This page records a search among 12 crystals of space group P3m1 for an effective hole mass of 0.41 mₑ (tolerance 0.08 mₑ). Each candidate was calculated individually with SCAN as implemented in VASP. All calculations start from structures relaxed with r2SCAN.

The following table lists the minimum direct gap of each candidate, taken from earlier calculations.

\begin{tabular}{lr}
\hline
candidate & minimum direct gap (eV) \\
\hline
TiSiC2 & 1.65 \\
HfSi5C6 & 1.58 \\
AlGa2Sb2P & 0.41 \\
Si2GePbO8 & 1.25 \\
Zn2HgS3 & 0.64 \\
AlIn5As3P3 & 0.65 \\
ZrSi2GeO8 & 4.74 \\
AlBP2 & 1.28 \\
HfSi2GeO8 & 4.73 \\
TiSi2GeO8 & 5.05 \\
Si2GeSnO8 & 3.23 \\
AlGa2As2P & 1.31 \\
\hline
\end{tabular}

In earlier results for crystals of space group P3m1, crystals with a larger minimum direct gap have mostly shown a larger effective hole mass. This observation is used to choose among the candidates.

Starting with AlGa2Sb2P, the result is 0.11 mₑ. To raise the result, a candidate with a larger minimum direct gap is needed. Si2GePbO8, at 1.25 eV, gives 2.31 mₑ. The last two results define a straight line. It reaches the target at a minimum direct gap of about 0.52 eV. Among those left, Zn2HgS3 is closest, at 0.64 eV, and gives 0.41 mₑ. For Zn2HgS3, the value of 0.41 mₑ is close enough to 0.41 mₑ, and the search is complete.